**Worked exercise: searching bismuth-doped crystals for a given change in volume per atom**

The task is to find, among 10 bismuth-doped crystals, a crystal with a change in volume per atom of 1.511 %, within 0.100 %. The change in volume per atom is computed for one candidate after another, using r2SCAN in the unnamed plane-wave code. Earlier calculations provide one number per candidate, the distance to the site's neighbours. The table shows them.

| candidate | crystal structure | defect | mean distance to neighbours (Å) |
|---|---|---|---|
| GaAs | wurtzite | Bi-doped, cell of 48 atoms | 2.648 |
| Ag4TeSe5 | I4/m | Bi-doped, cell of 30 atoms | 2.959 |
| Cd5Hg2Te6Se | Imm2 | Bi-doped, cell of 28 atoms | 2.852 |
| Ga4GeSb2Se | I-42m | Bi-doped, cell of 40 atoms | 2.685 |
| Y4Te4SeS | Imm2 | Bi-doped, cell of 30 atoms | 3.203 |
| Sn2PbSe2S | P3m1 | Bi-doped, cell of 24 atoms | 2.949 |
| SnPb3O6 | R-3 | Bi-doped, cell of 40 atoms | 2.139 |
| ScVO4 | I4_1/a | Bi-doped, cell of 24 atoms | 1.999 |
| K2GeSnSb2 | P3m1 | Bi-doped, cell of 48 atoms | 2.948 |
| La2MgGeO6 | R-3 | Bi-doped, cell of 70 atoms | 2.150 |

Among bismuth-doped crystals, a larger distance to the site's neighbours mostly goes with a smaller change in volume per atom. This is known from earlier results. It helps us choose the next candidate.

The first candidate is Bi-doped Sn2PbSe2S. Its change in volume per atom comes out as −0.065 %. The last result lies below the target. We pick Bi-doped GaAs, since its distance to the site's neighbours of 2.648 Å is smaller. Its result is 1.444 %. We are done. The answer is Bi-doped GaAs, with 1.444 %. In total we made two runs.